The density of BeO (wurtzite) depends on the pressure. Target: 3.091 g/cm³, tolerance 0.010 g/cm³. Each run is a PBEsol calculation in Quantum ESPRESSO. The run grid is fixed at 0, 5, 10 and 20 GPa. Points between these settings cannot be run.

We begin at 0 GPa and get 3.018 g/cm³. The value so far is too low. Since pressure raises the density, the next setting is 10 GPa. It gives 3.148 g/cm³. The last two points, joined by a straight line, hit the target near 5.6 GPa. Next run: 5 GPa. Result: 3.085 g/cm³. This is within the tolerance. The search ends after three runs.